Runs at different values of the shear strain ε_xy were performed with PBE in the unnamed code in order to bring the energy above the undeformed crystal of Ag (fcc) to 2.5 meV/atom, within 0.2 meV/atom. The set of settings for which runs are possible is limited to +0.29, +0.57, +0.86, +1.14, +1.43, +1.71 and +2 %.

The search is started at +2 %, which yields 3.5 meV/atom. The last value was found to be too high. This points to the side of +1.43 %, because the energy rises as the crystal is deformed further, and a value of 1.8 meV/atom was obtained with that setting. A setting between +1.43 % and +2 % is required, since the target lies between their results. At +1.71 %, 2.6 meV/atom is obtained. Since the deviation from 2.5 meV/atom is within the tolerance, this setting was accepted and the search was terminated after three runs.

A complete list of the runs, arranged in the sequence in which they were carried out, is given in the table below.

```
strain (%)	energy above the undeformed crystal (meV/atom)
2	3.5
1.43	1.8
1.71	2.6
```